### Setting pressure to reach a chosen lattice parameter c in Ge (P6_3/mmc)

The aim is to find the pressure at which Ge (P6_3/mmc) attains a lattice parameter c of 6.554 Å (tolerance 0.008 Å). Calculations with PET-OMAD-S in UPET 0.3.1 are used to answer this. The runs were restricted to 0, 1.5, 3 and 6 GPa, and no other settings can be evaluated.

The search begins at 0 GPa, which gives 6.599 Å. At this stage the result is too high. It is known that pressure usually shortens the lattice parameters. The search therefore moves to 3 GPa, where the value is 6.511 Å. From the last two runs, a linear estimate puts the target at approximately 1.5 GPa. The nearest setting that can be used is 1.5 GPa, which gives 6.551 Å. With this result inside the tolerance, the search stops.